**Tuning the transverse strain of WN2 (P6_3/mmc) by strain along [0001] under uniaxial stress**

We determine the strain along [0001] under uniaxial stress for which the transverse strain of WN2 (P6_3/mmc) equals −0.576 % within 0.060 %, and we do so by running PBE calculations in VASP 6.6.1. We can only run the calculations at -2.4, -1.2, +1.2 and +2.4 %.

We begin with a run at +1.2 %, which gives −0.305 %.

The current value is too high, and a crystal that is stretched in one direction usually shrinks across it. The next setting is therefore +2.4 %. It returns −0.586 %.

This lies within the tolerance of the target, so the search ends after two runs.

If we interpolate between the runs, we find that exactly −0.576 % lies at about +2.36 %.